**Tuning the minimum direct gap of NaBF4 (Cmcm) by varying the biaxial strain in the (001) plane**

I wanted to know at which biaxial strain in the (001) plane the minimum direct gap of NaBF4 (Cmcm) would come to 10.23 eV, within 0.01 eV. This was worked out with HSE06@PBE calculations in GPAW. The crystal structures used here had been relaxed beforehand with PBE. For this question, the available settings were -1, 0, +1 and +2 %, and each run used one of these values.

The search began at 0 %, with a result of 10.32 eV. The value was above the target. Since one run could not show the direction, a second run was made at +2 %, which gave 10.15 eV. From a straight line through the two most recent runs, the target lay at about +1.1 %. The next run was made at +1 %, the nearest available setting, and gave 10.23 eV. As this was close enough to 10.23 eV, the search was finished.